### Share of Al replaced by Ga as a control on the lattice parameter c of LiAlO2 (P4_12_12)

For LiAlO2 (P4_12_12), the question is which share of Al replaced by Ga yields a lattice parameter c of 6.3481 Å within 0.0060 Å. Calculations with MACE-MPA-0, carried out in MACE, provide the answer. No settings other than 0, 25, 50, 75 and 100 % were considered in the runs.

A first calculation at 50 % gives a value of 6.3991 Å. The value is too high, but with only one point the direction is unclear. A run at 100 % gives 6.4623 Å.

A straight line through the last two runs reaches the target at about 10 %. The nearest available setting is 0 %, which gives 6.3518 Å. This meets the target of 6.3481 Å within the tolerance, which concludes the search after three runs.